Among 10 crystals of space group I-4m2, which one comes to a minimum direct gap of 1.959 eV, within 0.090 eV? To find out, HSE06 calculations are run in VASP, one crystal at a time. All structures used here come from an earlier relaxation with PBEsol.

Each candidate's mean atomic mass is known beforehand:

```
candidate	mean atomic mass (u)
Ga4InSb5	100
LiCr4SbO8	33
Cd5SeS4	77
Cd2HgSe3	110
Zn5SeS4	53
Al3P2N	26
Ga2InSbP2	73
Hg5SeS4	121
Al2Ga2InP5	46
ZrHfS4	66
```

For crystals of space group I-4m2, earlier results suggest that mean atomic mass and minimum direct gap move in opposite directions: a higher mean atomic mass usually means a smaller minimum direct gap. This is how the candidates are chosen.

For Al2Ga2InP5, the first candidate, the result is 2.082 eV.

The result is too high. We move to a crystal with a higher mean atomic mass, Zn5SeS4 (53 u), which gives 3.162 eV.

Against expectation, the result for Zn5SeS4 is further off. So more than the mean atomic mass matters, and we keep searching. Since the value lies above the target, we take Ga4InSb5, whose mean atomic mass is higher at 100 u. Its result is 0.684 eV.

A linear estimate through the last two points gives a mean atomic mass of about 76 u. The remaining crystal closest to that is Cd5SeS4, at 77 u. It comes out at 1.999 eV.

That matches the target 1.959 eV within the tolerance, and the search ends after four runs.